Searching crystals of the CdI2 type that contain tellurium for a target density of states near the Fermi level

We screen 12 crystals of the CdI2 type that contain tellurium for a density of states near the Fermi level of 0.34 states/eV per atom, with a tolerance of 0.01 states/eV per atom. Each calculation uses rev-vdW-DF2 in VASP 6.6.1 and treats a single candidate.

The table gives the volume per atom of the candidates, taken from earlier calculations.

```
candidate  volume per atom (Å³)
CoTe2                     22.43
ReTe2                     25.31
IrTe2                     24.62
HfTe2                     29.77
RhTe2                     24.15
ZrTe2                     29.74
VTe2                      24.74
Te2C                      20.88
SiTe2                     27.67
PtTe2                     25.09
MoTe2                     25.46
NiTe2                     22.65
```

Among crystals of the CdI2 type that contain tellurium, those with a larger volume per atom mostly have a lower density of states near the Fermi level, according to earlier results. The search uses this trend. The first candidate is RhTe2. Its density of states near the Fermi level comes out as 0.55 states/eV per atom. The result is too high. We therefore pick a crystal with a larger volume per atom: SiTe2, at 27.67 Å³. It gives 0.51 states/eV per atom. The value lies above the target, so we move to a larger volume per atom. HfTe2 has 29.77 Å³ and gives 0.28 states/eV per atom. Fitting a straight line to the last two results gives a volume per atom of about 29.22 Å³. Of the candidates left, ZrTe2 lies closest with 29.74 Å³. The calculation returns 0.34 states/eV per atom. With this result inside the tolerance, the search identifies this crystal and stops.